# Crystals of space group P3m1 screened for a given density

Among 15 crystals of space group P3m1, we looked for a crystal with a density of 4.296 g/cm³, within 0.200 g/cm³. Each candidate was calculated separately with PBE in GPAW 26.7.0.

The known mean atomic mass of each candidate is given below.

<table>
<tr><th>candidate</th><th>mean atomic mass (u)</th></tr>
<tr><td>Li6AlPb5</td><td>92</td></tr>
<tr><td>Cu2AgSn</td><td>88</td></tr>
<tr><td>Hg6TeSe2S3</td><td>132</td></tr>
<tr><td>ZrTaN2</td><td>75</td></tr>
<tr><td>Al2GaSb3</td><td>81</td></tr>
<tr><td>MgCdCo4O6</td><td>39</td></tr>
<tr><td>MgZn5Pb2Te8</td><td>112</td></tr>
<tr><td>ZnSnTeSe</td><td>98</td></tr>
<tr><td>Ga3AsN4</td><td>43</td></tr>
<tr><td>Ga2InP3</td><td>58</td></tr>
<tr><td>HfTiSi2C4</td><td>41</td></tr>
<tr><td>Al3AsPN</td><td>33</td></tr>
<tr><td>Ta4VWC6</td><td>86</td></tr>
<tr><td>Si5SnC6</td><td>28</td></tr>
<tr><td>CdHg2Te2S</td><td>133</td></tr>
</table>

The choice of the next candidate followed earlier results for crystals of space group P3m1, in which a higher mean atomic mass was mostly accompanied by a higher density.

The first candidate was Li6AlPb5, whose density came out at 6.814 g/cm³.

That was too high, so a crystal with a lower mean atomic mass came next: Ga2InP3, whose mean atomic mass was 58 u. It gave 4.192 g/cm³.

With this result close enough to 4.296 g/cm³, the search among the crystals was complete.